Here I looked for the shear strain between [0001] and [1-100] that gives Fe2RuBiO6 (R3) a density of states near the Fermi level of 0.472 states/eV per atom, allowing a deviation of 0.004 states/eV per atom. All runs used PBE in GPAW 26.7.0. Since the calculations can only be done at 0, +1.8, +3.6 and +5.4 %, the question really comes down to which of these settings gets closest.

Starting at 0 %, the value is 0.544 states/eV per atom. Starting at an extreme setting has a useful consequence here: the value was too high, so every remaining candidate lies on the same side. The next run used +1.8 % and returned 0.509 states/eV per atom.

Drawing a straight line through the last two results puts the target at roughly +3.7 %. The closest setting I could use is +3.6 %, and it gives 0.474 states/eV per atom. This is close enough to the target of 0.472 states/eV per atom, and the search ends after three runs.